Using Quantum ESPRESSO with PBEsol, we vary the share of Si replaced by Ti for SiC (zinc blende) until its mean nearest-neighbour distance comes to 1.8958 Å, within 0.0050 Å. Calculations can be done at 0, 25, 50, 75 and 100 % only, which sets the resolution of the answer.

At 25 %, the first result is 1.9124 Å. The first value is too high, and one point gives no direction. The run at 0 % returns 1.8863 Å. Neither 0 % nor 25 % meets the tolerance, although the target of 1.8958 Å lies between their results and the two settings are neighbours. The closest result is 1.8863 Å, from 0 %. Drawing a straight line between both results gives about 9 % for the target.